We ask what pressure brings the density of In2Ge2O7 (Fd-3m) to 6.94 g/cm³, allowing a deviation of 0.01 g/cm³. The answer is sought through calculations with revPBE+D3(BJ) in CP2K. Runs are possible at no settings other than 0, 1.5, 3 and 4.5 GPa, so the question can be answered only to within the spacing of this set.

The first run, at 0 GPa, gives 6.78 g/cm³. It is known that pressure raises the density. With the current value too low, this fixes the side on which the search must continue, and the run with 3 GPa returned 6.89 g/cm³.

A straight line through the last two runs reaches the target at about 4.4 GPa. The nearest available setting is 4.5 GPa, which gives 6.94 g/cm³. This lies within the tolerance, and the search ends here.